# Search over biaxial strain in the (110) plane for a target in-plane stress in Rh (fcc)

This section determines the biaxial strain in the (110) plane that gives Rh (fcc) an in-plane stress of -5.786 GPa, within 1.000 GPa, from HSE06 calculations in the unnamed plane-wave code. The available settings are limited to -2, -1, +1 and +2 %.

A first run at +2 % gives a value of 11.060 GPa. The current value is too high. Since more stretching needs more tensile stress, the next run uses +1 % and gives 5.742 GPa.

From a straight line through the two most recent runs, the target lies at roughly -1.2 %. At -1 %, the closest available setting, we find -6.179 GPa. This lies within the tolerance of the target, and the search ends here.

All runs from the procedure above appear in the following table in the order we carried them out.

```
strain (%)  in-plane stress (GPa)
2                          11.060
1                           5.742
-1                         -6.179
```